Finding the biaxial strain in the (0001) plane that gives Sc2RuBiO6 (R3) a chosen strain normal to the plane

The question here is which biaxial strain in the (0001) plane sets the strain normal to the plane of Sc2RuBiO6 (R3) to 1.78 %, within 0.20 %, and we answer it with MACE-MPA-0 calculations in MACE 0.3.16. Calculations are possible at -1.5, -0.75, +0.75 and +1.5 % and at no intermediate or further settings.

The first run, at +1.5 %, gives -1.83 %. The value so far is too low. Since a crystal that is stretched in a plane usually gets thinner across it, the next run moves to -0.75 %, which gives 0.93 %. A straight line through the last two runs reaches the target at about -1.44 %. The nearest available setting is -1.5 %, and it gives 1.88 %. This is close enough to the target of 1.78 %, which ends the search after three runs.